We look for the biaxial strain in the (0001) plane at which Na2Be3S4 (P-6m2) has a band gap of 2.39 eV, within 0.01 eV. The runs use PBEsol in VASP. The available settings are -1.2, 0, +1.2 and +2.4 %. No other settings can be run.

At 0 %, the first run gives 2.34 eV.

That is too low. We need a second point to see the trend and choose -1.2 %. The result is 2.29 eV.

A straight line through the last two runs reaches the target near +1.2 %. The closest available setting is +1.2 %, which gives 2.38 eV.

The result meets the tolerance. We stop here.